**Density of SiSe2 (Ibam) as a function of biaxial strain in the (001) plane**

The aim is to find the biaxial strain in the (001) plane at which SiSe2 (Ibam) has a density of 3.952 g/cm³ within 0.020 g/cm³, using rev-vdW-DF2 calculations in VASP. Runs are available only at -3, -1.5, 0, +1.5 and +3 %.

The search starts at +3 %, where the value is 3.514 g/cm³.

Because stretching a crystal usually lowers its density, a value that is too low calls for a move toward +1.5 %. That run gives 3.617 g/cm³.

The last two results, joined by a straight line, point to about −3.4 %. We run the nearest available setting, −3 %, and obtain 3.951 g/cm³.

This is within the tolerance, and the search ends.